At which biaxial strain in the (001) plane does the volume per atom of Ni2Pd2Si3Ge (Pm) reach 14.007 Å³, within 0.010 Å³? Answered by MACE-MPA-0 calculations in MACE 0.3.16. Runs are possible only at -0.75, 0, +0.75 and +1.5 %.

At 0 % the result is 13.827 Å³. The value is too low. Since stretching a crystal usually gives it more volume, the next setting is +0.75 %, which gives 13.920 Å³. The last two points, joined by a straight line, give about +1.45 %. Closest available is +1.5 %, giving 14.013 Å³. This lies within tolerance. No further runs are needed.

Each run made so far appears below, in the order it was made.

```
strain (%)  volume per atom (Å³)
0                         13.827
0.75                      13.920
1.5                       14.013
```